**Finding the biaxial strain in the (0001) plane that gives V2SiS2N2 (P-6m2) the wanted maximum zone-centre phonon frequency without LO shift**

I need the biaxial strain in the (0001) plane at which V2SiS2N2 (P-6m2) has a maximum zone-centre phonon frequency without LO shift of 969.9 cm⁻¹, with a tolerance of 7.0 cm⁻¹. To find it I ran PBE calculations in VASP at several settings. I can run the calculation at -2.4, -1.6, -0.8 and 0 % and at no other setting.

My first setting was 0 %, which gives 886.1 cm⁻¹. I began at one end of the available settings. The value was too low, so the only settings left to try were on one side, and I continued with −1.6 %. It gave 955.5 cm⁻¹.

Closer, but still short of the target. Going further, to −2.4 %, gives 991.8 cm⁻¹. I found no setting that works. −2.4 % and −1.6 % are adjacent settings whose results bracket 969.9 cm⁻¹, yet both miss it by more than the tolerance. The nearer one is −1.6 %, at 955.5 cm⁻¹. Linear interpolation puts the target at roughly −1.92 %.